Volume per atom across crystals that contain copper

Question: which of 12 crystals that contain copper has a volume per atom of 11.858 Å³, within 0.300 Å³? We calculate the volume per atom one candidate at a time, using MACE-MPA-0 in MACE 0.3.16. The table below gives the known mean atomic mass of each candidate.

```
candidate  structure  mean atomic mass (u)
InCu9SnSb       P4mm                    77
MgCu3O4        Pm-3m                    35
MgCo2CuN      P4/mmm                    44
In2Cu         I4/mcm                    98
CuSnO3        Pca2_1                    46
Cu12Sn3Sb       Pmm2                    78
ZnCuPb2O4     P4/mmm                    76
Sc2CuO4       I4/mmm                    31
CuBiO2          P4mm                    76
CaLiCu4         Cmmm                    50
Al3CoCu3         R3m                    47
Zr2CuOs       P4/mmm                   109
```

In earlier results for crystals that contain copper, candidates whose mean atomic mass is higher mostly have a volume per atom that is larger. We rely on this when choosing.

Candidate 1 is CuBiO2. It gives 15.434 Å³. This is too high. So we pick a crystal with a lower mean atomic mass: Al3CoCu3, at 47 u. It gives 12.937 Å³. A straight line through the last two points hits the target near a mean atomic mass of 34 u. The best remaining match is MgCu3O4, at 35 u. Its result is 9.511 Å³. Drawing a straight line through the last two results gives a mean atomic mass of about 43 u. We pick MgCo2CuN, whose mean atomic mass of 44 u is closest. It gives 11.780 Å³. This crystal meets the target of 11.858 Å³ within the tolerance. We stop here, after four runs.